### Screening crystals that contain silicon by band gap

There are 10 crystals that contain silicon to choose from. We want one whose band gap is 1.64 eV, within 0.09 eV, and we calculate one candidate at a time with PW91+SOC in GPAW. The atomic positions and cell shapes had already been relaxed with PBEsol. The present calculations start from those structures. We start from what is known. The following table lists the mean atomic mass of each candidate.

```
candidate    structure  mean atomic mass (u)
SiC           wurtzite                 20.05
MgSiN2            P3m1                 20.10
SiGe       zinc blende                 50.36
Hf3NiSi4            Pm                 88.31
Si2GeC           P-4m2                 35.20
Si4GeC3          P-43m                 27.63
Si3Ge3SnC         Amm2                 54.11
SiO2            P6_222                 20.03
SiC        zinc blende                 20.05
Si3Ge5Sn2           C2                 68.48
```

A trend from earlier results guides the choice. Among crystals that contain silicon, those whose mean atomic mass is higher mostly have a band gap that is smaller.

Our first calculation is for SiC (wurtzite). The band gap is 2.30 eV. The value is above the target. We therefore choose Si2GeC, which has a higher mean atomic mass of 35.20 u, and obtain 0.00 eV. From the last two points, a straight line gives a mean atomic mass of about 24.40 u for the target. We pick Si4GeC3, whose mean atomic mass of 27.63 u is nearest, and obtain 0.00 eV. The value is below the target. We therefore choose MgSiN2, which has a lower mean atomic mass of 20.10 u, and obtain 1.62 eV. We are now within the tolerance, so this is the crystal the search was meant to find.